**Choosing the biaxial strain in the (001) plane that gives CaTiO3 (cubic perovskite) a target mean nearest-neighbour distance**

This search seeks the biaxial strain in the (001) plane for which the mean nearest-neighbour distance of CaTiO3 (cubic perovskite) equals 2.0713 Å within 0.0010 Å. All runs are r2SCAN calculations in the unnamed plane-wave code. Only the settings -1, 0, +1 and +2 % are available for calculation.

At 0 %, the first run yields 2.0854 Å.

The search has so far given a value that is too high. We used the fact that stretching a crystal usually moves its atoms apart to choose the next setting. That setting is -1 %. The result is 2.0707 Å.

This is within the tolerance. The search is complete.

An interpolation between the runs gives about -0.96 % for exactly 2.0713 Å.